Calculations with PET-OMAD-S in UPET are used to identify which of 10 films with (110) faces that contain ruthenium reaches a surface energy of 2.342 J/m², within 0.050 J/m². The candidates are treated one at a time. The table below lists the candidates together with their mean nearest-neighbour distance, as obtained in earlier calculations.

```
candidate     crystal structure    film  mean nearest-neighbour distance (Å)
AlGaRu2(110)             P4/mmm   6.3 Å                               2.5431
Al2CoRu(110)            Heusler   4.2 Å                               2.4787
TaAlRu2(110)             P4/mmm   8.7 Å                               2.5880
TiAlRu2(110)             P4/mmm   4.3 Å                               2.5066
Ru(110)                     fcc  13.2 Å                               2.5892
RuGe(110)             CsCl type  12.7 Å                               2.5393
IrRuSi2(110)             P4/mmm  14.8 Å                               2.4644
Al2CuRu(110)               Cmme   8.7 Å                               2.4886
TiRu(110)             CsCl type   8.6 Å                               2.5732
NbAlRu2(110)            Heusler   4.3 Å                               2.5253
```

For films with (110) faces that contain ruthenium, earlier work suggests a general tendency: where the mean nearest-neighbour distance is larger, the surface energy is mostly higher as well. The search makes use of this.

The first candidate is Ru(110), whose surface energy comes out as 3.172 J/m². The last result lies above the target, which points to a crystal with a smaller mean nearest-neighbour distance. TiAlRu2(110), at 2.5066 Å, produces 2.467 J/m². A linear estimate from the last two results gives a mean nearest-neighbour distance of about 2.4920 Å. Al2CuRu(110) is nearest among those left. Its mean nearest-neighbour distance is 2.4886 Å, and it gives 1.808 J/m². After three runs, the search closes without a match. Taken together with the rule that guided it, the results point to a crystal whose mean nearest-neighbour distance lies between 2.4886 Å and 2.5066 Å, yet none of the remaining candidates falls in that range. The nearest result was that of TiAlRu2(110), at 2.467 J/m².